This entry documents a search among 9 films that contain aluminium for an electron affinity of 3.731 eV (tolerance 0.080 eV), evaluating candidates individually with PBEsol in Quantum ESPRESSO.

The band gap of each candidate is known from earlier calculations and is listed below.

| candidate | crystal structure | film | band gap (eV) |
|---|---|---|---|
| AlGa2AsP2(11-20) | P3m1 | 9.8 Å | 0.777 |
| AlN(001) | rock salt | 6.1 Å | 3.278 |
| Al5SbAs4(100) | I-4m2 | 4.1 Å | 1.323 |
| Y6Sc3Al3S4O14(11-20) | – | 8 Å, S at the surface | 3.103 |
| GaAlP2(100) | Pmn2_1 | 3.8 Å | 2.041 |
| AlInP2(11-20) | R3m | 6.0 Å | 0.559 |
| Al2GaAsP2(11-20) | P3m1 | 5.9 Å | 0.335 |
| Li3Al2GaO6(010) | C2/m | 4.3 Å | 2.432 |
| VAlC2(11-20) | P6_3mc | 6.6 Å | 0.514 |

Among films that contain aluminium, a larger band gap has mostly gone with a smaller electron affinity in earlier results, and the search uses this as a guide.

AlN(001) is taken first. Its electron affinity comes out as 1.669 eV. Too low, so the search moves to a smaller band gap. AlGa2AsP2(11-20), with 0.777 eV, gives 4.529 eV. A linear estimate from the last two results places the target near a band gap of 1.475 eV. The closest remaining candidate is Al5SbAs4(100), at 1.323 eV, which yields 3.751 eV. The result is close enough to 3.731 eV, so this is the crystal that was looked for. The search took three runs.